**The band gap of Cs2AgAuCl6 (I4/mmm) as a function of strain along [001] under uniaxial stress**

My aim in this section is to find the strain along [001] under uniaxial stress at which Cs2AgAuCl6 (I4/mmm) attains a band gap of 0.590 eV, to within 0.005 eV. The calculations were done with PBEsol, using VASP 6.6.1. Calculations are available only at the following settings: 0, +0.8, +1.6 and +2.4 %.

The run at +0.8 %, with which I began, gives 0.527 eV. That is too low, but from one point alone I cannot tell which direction raises it. I therefore tried +1.6 % and obtained 0.559 eV. A straight line through the last two runs reaches the target at about +2.37 %. The nearest available setting is +2.4 %, and there I obtain 0.587 eV. With this result inside the tolerance, no further runs are needed. The search took three runs.

I summarise the runs of this section in the table below, keeping the order in which they were done.

```
strain (%)  band gap (eV)
0.8                 0.527
1.6                 0.559
2.4                 0.587
```